## Finding the biaxial strain in the (111) plane that gives ScAl3 (Cu3Au type) a target volume per atom

This work finds, by PBEsol calculations with the unnamed code, the biaxial strain in the (111) plane for which the volume per atom of ScAl3 (Cu3Au type) equals 16.881 Å³ to within 0.030 Å³. Runs are available at 0, +0.8, +1.6 and +2.4 % and at no intermediate values.

The first run, at +1.6 %, gives 17.298 Å³. At this stage the result is too high. It is known that stretching a crystal usually gives it more volume. The search therefore moves to 0 %, which yields 16.878 Å³. This lies within the tolerance of the target, so the search ends after two runs.